## Which of the crystals of space group C2 that contain sulfur has the wanted mean nearest-neighbour distance

The task is to find, among 10 crystals of space group C2 that contain sulfur, one with a mean nearest-neighbour distance of 2.2348 Å, give or take 0.0100 Å. Each candidate is calculated in turn with PET-OMAD-S in UPET. For every candidate, the mean atomic mass is already known:

| candidate | mean atomic mass (u) |
|---|---|
| Zn6TeSe3S2 | 68 |
| Cd6TeSe3S2 | 92 |
| Zn2Cu4SiGeS8 | 46 |
| ZnHgSiSe2S2 | 74 |
| Li2In4Bi2Se3S | 97 |
| AlGaAg2Se2S2 | 67 |
| In4SeS5 | 70 |
| Hg6TeSe3S2 | 136 |
| Li2In2Te3S | 82 |
| KAgSb2S4 | 65 |

The choice of candidates draws on a trend seen in crystals of space group C2 that contain sulfur. There, a higher mean atomic mass mostly goes with a larger mean nearest-neighbour distance.

We start with Zn6TeSe3S2. The calculation gives 2.3793 Å.

That is too high, so the next candidate should have a lower mean atomic mass. The choice is Zn2Cu4SiGeS8, whose mean atomic mass is 46 u. It gives 2.2303 Å.

The result falls within the tolerance. This is the crystal the search set out to find.